# Finding the biaxial strain in the (001) plane at which Fe3Ni8Pt (Pmmm) reaches the wanted density

The task was to find, by calculation with EAM in LAMMPS 22 Jul 2025, the biaxial strain in the (001) plane at which Fe3Ni8Pt (Pmmm) has a density of 10.345 g/cm³ within 0.020 g/cm³. I should say that runs are possible at -3, -1.5, 0, +1.5 and +3 % and at nothing in between.

At 0 %, the first calculation gave 10.252 g/cm³. Up to now the value is too low. It is known that stretching a crystal usually lowers its density. Following that, the search moves on to −1.5 %, where the result is 10.350 g/cm³. That meets the target within the tolerance, so there was no need to go further. In all, the search used two runs.